### The pressure at which Sr2HfTiO6 (P4/mmm) reaches a target band gap

We searched for the pressure at which the band gap of Sr2HfTiO6 (P4/mmm) equals 2.90 eV to within 0.01 eV. All runs used r2SCAN as implemented in VASP. Before these calculations, the structures were relaxed with PBEsol, which is a different method. No setting other than 0, 3, 6 and 12 GPa is accessible to the calculations.

The starting point was 12 GPa, which gave 3.07 eV. Starting at the limit of the range, the first run gave too high a value. The remaining settings all lie on one side of it. Of these, 3 GPa comes next. Its run gives 2.95 eV. From the last two runs, a linear estimate puts the target at about -0.8 GPa. The run at the nearest setting, 0 GPa, yielded 2.90 eV. This lies within the tolerance of the target value. No further runs are needed.